To determine the strain along [11-20] under uniaxial stress that gives ZrHfNbN3 (P-3m1) a uniaxial stress of −6.2 GPa (within 0.6 GPa), I performed calculations with PET-OMAD-S in UPET. The available data are limited to the settings -2, -1, +1 and +2 %.

A first calculation at +1 % yields 2.7 GPa. It is known that more stretching needs more tensile stress. With the current value too high, this points me towards −1 %, where the result is −2.9 GPa. The straight line through the previous two results meets the target near −2.2 %. I chose −2 % as the closest setting and obtained −6.0 GPa. This lies within the tolerance of the target, so I end the search here, after three runs.